## Finding the strain along [100] under uniaxial stress that gives SiGe7 (P-4m2) the wanted volume per atom

Our question is this: which strain along [100] under uniaxial stress brings the volume per atom of SiGe7 (P-4m2) to 22.407 Å³, to within 0.020 Å³? To find out, we run calculations with Tersoff in LAMMPS. The available settings are -1, 0, +1 and +2 %, and runs can only be done at these values.

Our first run is at 0 %. It gives 22.273 Å³. Our result is too low, so we need to move the setting. We know that stretching a crystal usually gives it more volume. That points us to +2 %, which gives 22.556 Å³. A straight line through the last two runs reaches the target at about +0.9 %. The nearest setting available is +1 %, and it gives 22.415 Å³. We have hit the target of 22.407 Å³ closely enough, so no more runs are needed. In total the search took three runs.